The question is which of 11 crystals that contain carbon has a density of 5.49 g/cm³, within 0.30 g/cm³. We calculate the density one candidate at a time with PBE in Quantum ESPRESSO. The table gives the mean atomic mass of each candidate, which is known in advance.

| candidate | mean atomic mass (u) |
|---|---|
| Zr3HfC3N (Amm2) | 62.8 |
| Hf2Si6Ge3C5 (P3m1) | 50.2 |
| TiWC2 (R-3m) | 63.9 |
| Hf4Ti2C3N3 (Pm) | 74.0 |
| SnC (zinc blende) | 65.4 |
| ZrHfC2 (P-6m2) | 73.4 |
| Co2W2CS (Pmn2_1) | 88.3 |
| Si7C (P-43m) | 26.1 |
| Fe8CN (Fm-3m) | 47.3 |
| Ti2AlMoC2 (P6_3mc) | 40.4 |
| Hf2CN (Pmmn) | 95.7 |

The choice is guided by earlier results for crystals that contain carbon, where a higher mean atomic mass usually came with a higher density.

Starting with Hf2CN, we get a density of 13.06 g/cm³.

Too high. Next is Fe8CN, whose mean atomic mass is lower at 47.3 u, and it gives 7.19 g/cm³.

Linear estimate from the last two results: a mean atomic mass of about 33.3 u. Among the candidates left, Ti2AlMoC2 is closest (40.4 u) and gives 5.39 g/cm³.

That matches the target of 5.49 g/cm³, and the search ends with this crystal.